Among 9 crystals of four elements, I looked for one with an effective electron mass of 0.46 mₑ (within 0.03 mₑ), calculating the candidates one after another with PBE in CP2K. From earlier calculations, the band gap of each candidate is already known:

```
candidate,band gap (eV)
YSc2GaN4 (R3m),0.563
HfSn2Pb3O9 (Cmmm),1.984
YAl3InN5 (Imm2),1.376
AlGa2As2P (Imm2),1.003
LaNb2AlO8 (Cm),3.020
Li2Ta2PbO7 (I4/mmm),2.237
Li2CdSiO4 (C2/m),2.158
Ga3In2As2P3 (Cm),0.366
Si4GeSnO12 (C222),3.502
```

Among crystals of four elements, earlier results indicate that a larger band gap usually goes with a larger effective electron mass. That trend is used to guide the search. Starting with YSc2GaN4, the calculation gives 0.34 mₑ. As the result lies below the target, the search continues with YAl3InN5, where the band gap is larger at 1.376 eV, and obtains 0.44 mₑ. This crystal fits the requirement, so no further candidates need to be checked.